**Determination of the biaxial strain in the (0001) plane that yields a prescribed strain normal to the plane in AgSbTeSe (P3m1)**

Calculations with PBE in CP2K are used to find the biaxial strain in the (0001) plane for which AgSbTeSe (P3m1) attains a strain normal to the plane of −0.9 %, to within 0.2 %. The settings considered here are restricted to -2, -1, +1 and +2 %.

The search is begun at −2 %, where 2.0 % is found. It is known that a crystal that is stretched in a plane usually gets thinner across it. With the current value too high, the calculation was therefore repeated at +1 %, which yielded −1.0 %. The target is thus reached within the tolerance, and the search was completed after two runs. Interpolated between the calculated points, exactly −0.9 % would be obtained at approximately +0.90 %.